The question addressed is which share of S replaced by Te brings the gap between filled and empty levels of AlAgS2 (P3m1) to 2.87 eV, within 0.04 eV. Answers are obtained from HSE06 calculations carried out in the unnamed plane-wave code. Calculations are available only at the following settings: 0, 2.78, 5.56 and 12.5 %.

Starting at 5.56 %, one obtains 2.37 eV. The value is too low. Since one run alone does not indicate the direction, a further calculation is performed at 0 %. It yields 2.84 eV. This is within the tolerance around the target, and no further runs are needed. The search required two runs in total.